Calculations with mTASK in VASP are used to search 12 crystals of three elements for one whose minimum direct gap comes to 9.6 eV, allowing a deviation of 0.2 eV, with one candidate calculated at a time. Structural relaxation had been performed earlier with r2SCAN, and the resulting crystal structures were used as they were. The mean atomic mass of each candidate is already known and is listed in the table below.

| candidate | mean atomic mass (u) |
|---|---|
| Mg3Hg2Te5 (I-4m2) | 111.2 |
| CdGeAs2 (I-42d) | 83.7 |
| Ag2SnTe3 (Cmc2_1) | 119.5 |
| ZnCd2S3 (P3m1) | 64.4 |
| CdSiP2 (P-4m2) | 50.6 |
| In2SeS2 (Imm2) | 74.5 |
| CaSO4 (Cmcm) | 22.7 |
| GaIn3As4 (Pmm2) | 89.2 |
| CdGeP2 (P-4m2) | 61.7 |
| Al3InSb4 (Pmm2) | 85.4 |
| SrBi2S6 (P-31m) | 77.5 |
| MgZn3S4 (P-43m) | 43.6 |

For crystals of three elements, earlier results indicate that a higher mean atomic mass mostly comes with a smaller minimum direct gap. This relation is used to direct the search.

1. The search opens with Al3InSb4, for which the minimum direct gap comes to 2.1 eV.
2. This falls short of the target, and the search therefore turns to a crystal with a lower mean atomic mass, namely CaSO4 (22.7 u). Its result is 9.5 eV.

This crystal is therefore the one that was sought, and the search ends here.